For HfSiC2 (P3m1), which strain along [0001] under uniaxial stress gives a uniaxial stress of −1.6 GPa, within 0.4 GPa? We answer this with calculations in VASP, using r2SCAN. Only the settings -2, -1, +1 and +2 % are available for calculation.

The search starts at +1 %. The result there is 1.9 GPa. The current value is too high. It is known that more stretching needs more tensile stress, so the appropriate next step is −1 %, for which the value is −1.8 GPa.

Since this is close enough to −1.6 GPa, the search ends at this point. To reach −1.6 GPa exactly, interpolation between the runs suggests a setting of about −0.89 %.